**Searching crystals that contain hafnium for a target maximum zone-centre phonon frequency without LO shift**

We look for a maximum zone-centre phonon frequency without LO shift of 155 cm⁻¹, within 10 cm⁻¹, among 13 crystals that contain hafnium. One crystal is calculated at a time. The method is r2SCAN, and the program is GPAW. The following values of the volume per atom were calculated earlier. There is one per candidate.

```json
[
  {"candidate": "ZrHf", "structure": "WC type", "volume per atom (Å³)": 22.937},
  {"candidate": "HfGe", "structure": "zinc blende", "volume per atom (Å³)": 28.028},
  {"candidate": "HfNiGe", "structure": "half-Heusler", "volume per atom (Å³)": 16.434},
  {"candidate": "HfSe", "structure": "WC type", "volume per atom (Å³)": 19.352},
  {"candidate": "HfRu", "structure": "CsCl type", "volume per atom (Å³)": 16.926},
  {"candidate": "Hf2Cd", "structure": "I4/mmm", "volume per atom (Å³)": 21.621},
  {"candidate": "HfSiSe", "structure": "P4/nmm", "volume per atom (Å³)": 18.123},
  {"candidate": "HfAl", "structure": "Cmcm", "volume per atom (Å³)": 18.818},
  {"candidate": "ZrHfB2", "structure": "P4/mmm", "volume per atom (Å³)": 14.442},
  {"candidate": "HfTaGe2", "structure": "P4/mmm", "volume per atom (Å³)": 18.808},
  {"candidate": "HfTe", "structure": "WC type", "volume per atom (Å³)": 23.383},
  {"candidate": "HfC", "structure": "rock salt", "volume per atom (Å³)": 12.548},
  {"candidate": "HfAu2", "structure": "I4/mmm", "volume per atom (Å³)": 18.486}
]
```

For crystals that contain hafnium, earlier data link volume per atom and maximum zone-centre phonon frequency without LO shift in opposite directions. A larger volume per atom mostly comes with a lower maximum zone-centre phonon frequency without LO shift. The search follows this link.

1. First, HfC is calculated. It gives 423 cm⁻¹.
2. The result is above the target. The next candidate should have a larger volume per atom. That is Hf2Cd, at 21.621 Å³, which gives 150 cm⁻¹.

This crystal reaches 155 cm⁻¹ within the tolerance. The search stops here.